The question here is which shear strain between [110] and [001] gives SiGe (zinc blende) a minimum direct gap of 1.514 eV, within 0.010 eV. It is answered by a series of PBEsol calculations in GPAW. Calculations are available only at the settings 0, +1.12, +2.25 and +3.38 %.

A first calculation at 0 % gives a value of 1.576 eV. First run: extreme setting, value too high. Only the settings on one side remain, so +1.12 % comes next. Result: 1.512 eV. Since this value is within the tolerance of the target value, no further runs are needed.